The task is to find which of 10 crystals of four elements comes to an effective electron mass of 0.292 mₑ, allowing 0.030 mₑ. The candidates are calculated with PBEsol in VASP, one at a time. The crystal structures used here had been relaxed beforehand with a different method, PBE.

From previous calculations, the band gap is known for all of the candidates. These values are collected in the table.

| candidate | band gap (eV) |
|---|---|
| Cs2RbGe3I9 (P-3m1) | 0.575 |
| LiPbIO (C2/m) | 2.339 |
| YAl2InN4 (P-42m) | 1.225 |
| BaSr2Sn3O9 (P-3m1) | 0.728 |
| MgZnSn4O10 (Amm2) | 1.177 |
| HfSnPb2O6 (P4/mmm) | 2.216 |
| HfSiN2O (Cm) | 3.058 |
| Sr2ZrSnO6 (C2/m) | 3.751 |
| BaPb3S2O10 (Cm) | 3.415 |
| Cs2Sn4Br5Cl5 (Cm) | 2.874 |

For crystals of four elements, previous calculations suggest that a larger band gap usually goes together with a larger effective electron mass. The search made use of this trend.

For the first candidate, BaSr2Sn3O9, the calculated effective electron mass is 0.165 mₑ. The result lies below the target, so MgZnSn4O10 is tried next, as its band gap is larger (1.177 eV). It gives 0.229 mₑ. Since the result is below the target, a crystal with a larger band gap is chosen next. This is YAl2InN4, whose band gap is 1.225 eV, and it gives 0.212 mₑ. Against the rule of thumb, YAl2InN4 gives a value further from the target. So the band gap is only a rough guide, and more candidates are tried. Since the result is below the target, a crystal with a larger band gap is chosen next. This is HfSnPb2O6, whose band gap is 2.216 eV, and it gives 0.293 mₑ. With this value inside the tolerance, this crystal is the one that was looked for.